The task: among 10 crystals that contain zinc, find one with a minimum direct gap of 1.91 eV, within 0.10 eV. Each candidate takes a PBE calculation in VASP 6.6.1, run one after another.

Earlier calculations give the volume per atom of each candidate:

```
candidate      structure  volume per atom (Å³)
Cs2Zn3SeN2        P6/mmm                31.055
Zn2BrN              P3m1                19.576
Zn3BeO4               Cm                10.912
Zn5GeO6             P3m1                13.047
CaZn3O4               Pm                13.626
MgZnBr4             Cmmm                27.604
Mg3ZnO4           P4/mmm                 9.747
Zn6Cd2Te2SeS5       Cmm2                24.229
ZnCdF4          I4_1/amd                12.361
MgZnO2              Amm2                 9.908
```

In earlier results for crystals that contain zinc, the minimum direct gap mostly falls as the volume per atom rises, so a larger volume per atom points to a smaller minimum direct gap. This guides our choice.

1. First comes Zn3BeO4: 1.37 eV.
2. Too low. We pick a crystal with a smaller volume per atom, Mg3ZnO4 (9.747 Å³), and get 3.29 eV.
3. Too high. We pick a crystal with a larger volume per atom, MgZnO2 (Amm2) (9.908 Å³), and get 2.72 eV.

The search ends here without a match. From the results so far and the search rule, the crystal we want should have a volume per atom between 9.908 Å³ and 10.912 Å³, but none of the untried candidates falls in that range. The closest result was that of Zn3BeO4, at 1.37 eV.